**Finding the strain along [001] under uniaxial stress that gives TiPtIr2Si4 (Pm) a target volume per atom**

For TiPtIr2Si4 (Pm), find the strain along [001] under uniaxial stress that gives a volume per atom of 14.856 Å³, to within 0.009 Å³. You compute each setting with PBEsol in VASP 6.6.1. Only the settings -3, -1.5, 0, +1.5 and +3 % are available for runs.

At -3 %, the first calculation yields 14.665 Å³. So far the result is too low. We know that stretching a crystal usually gives it more volume. This tells us which side to search, and the next run uses -1.5 %, which gives 14.717 Å³. A linear estimate from the last two runs points to about +2.5 %. You take the closest setting, +3 %, and get 14.853 Å³. With this result the search is complete.